For MgZnO2 (P-4m2), the aim was to find the share of Zn replaced by Hg at which the lattice parameter a came to 3.392 Å, to within 0.005 Å. This was done by calculations with PBEsol, using the unnamed code. Calculations could be performed at 0, 33.3, 66.7 and 100 %, and at these settings alone.

At 0 %, the first calculation yielded 3.248 Å.

The opening run sat at the limit of the available settings and fell short of the target. With every remaining setting lying on one side, 66.7 % followed and gave 3.392 Å.

It fell within the tolerance, so the search stopped at this point.